## Finding the biaxial strain in the (001) plane that gives BiBrO (P4/nmm) a chosen electronic permittivity

Question: at which biaxial strain in the (001) plane does the electronic permittivity of BiBrO (P4/nmm) reach 7.056, within 0.020? Calculations with PBE+D3(BJ) in VASP 6.6.1 answer it. Runs are possible only at the following settings: 0, +0.8, +1.6 and +2.4 %.

The first run, at 0 %, gives 6.726. With the first run at the edge of the range already too low, the remaining candidates all lie on one side. The next is +1.6 %, with 6.940. A straight line through the last two runs reaches the target at about +2.47 %. The nearest available setting is +2.4 %, which gives 7.061. The run at +2.4 % gives 7.061 and meets the target. In all, three runs were needed.